**Determination of the biaxial strain in the (0001) plane at which BaW6O18 (P6mm) attains a specified volume per atom**

The biaxial strain in the (0001) plane at which the volume per atom of BaW6O18 (P6mm) reaches 14.9 Å³, within 0.1 Å³, is sought. It is determined by calculations with PBEsol in VASP 6.6.1. Runs are limited to the following settings: -3, -1.5, 0, +1.5 and +3 %.

The first run, at 0 %, gives 14.5 Å³. Because stretching a crystal usually gives it more volume, a value that is too low indicates on which side the search should continue. Accordingly, +3 % is tried next, and 15.4 Å³ is obtained. A straight line through the last two runs reaches the target at about +1.3 %. The nearest available setting, +1.5 %, gives 14.9 Å³. With this result inside the tolerance, the search is complete after three runs.